### On the biaxial strain in the (001) plane required for a specified mean nearest-neighbour distance in Na2GeO3 (Cmc2_1)

The aim is to determine the biaxial strain in the (001) plane at which the mean nearest-neighbour distance of Na2GeO3 (Cmc2_1) reaches 1.951 Å to within 0.001 Å. The question is addressed through calculations with PBEsol in Quantum ESPRESSO 7.5. Runs were possible at 0, +0.75, +1.5 and +2.25 % only, and the discussion below is confined to these settings.

The search begins at 0 %, where the result is 1.934 Å. At +0.75 %, the calculation gives 1.943 Å. This setting was selected because the preceding value was too low and because stretching a crystal usually moves its atoms apart. The straight line defined by the last two results crosses the target at roughly +1.42 %. The run at +1.5 %, the nearest setting, gives 1.952 Å. The deviation from the target is within the tolerance. The search is accordingly complete after three runs.